# Searching crystals of three elements for a given Young's modulus

We have 11 crystals of three elements, and we want the one whose Young's modulus comes to 90.0 GPa, give or take 2.0 GPa. Each candidate gets its own Stillinger-Weber calculation in LAMMPS.

Earlier calculations give us the mean nearest-neighbour distance of every candidate, as listed here:

| candidate | structure | mean nearest-neighbour distance (Å) |
|---|---|---|
| Hg3Te2Se | P3m1 | 2.71 |
| Cd7Se3S4 | R3m | 2.55 |
| Hg2SeS | P-4m2 | 2.57 |
| Zn2CdS3 | P6_3mc | 2.36 |
| Cd4HgS5 | I-4m2 | 2.53 |
| Zn5Cd2S7 | R3m | 2.36 |
| Hg5Te3Se2 | R3m | 2.70 |
| ZnHg3Te4 | P-43m | 2.71 |
| Cd5Se4S | Imm2 | 2.58 |
| Hg4Te3Se | Pmm2 | 2.72 |
| Zn5Te3Se2 | I-4m2 | 2.54 |

Earlier results for crystals of three elements show that those with a larger mean nearest-neighbour distance mostly have a lower Young's modulus, and we use this to guide the choice.

Starting with ZnHg3Te4, the Young's modulus is 42.5 GPa.

With the value below the target, Zn2CdS3 is tried next for its smaller mean nearest-neighbour distance of 2.36 Å. The result is 90.4 GPa.

This is the crystal we were looking for, so the search ends here.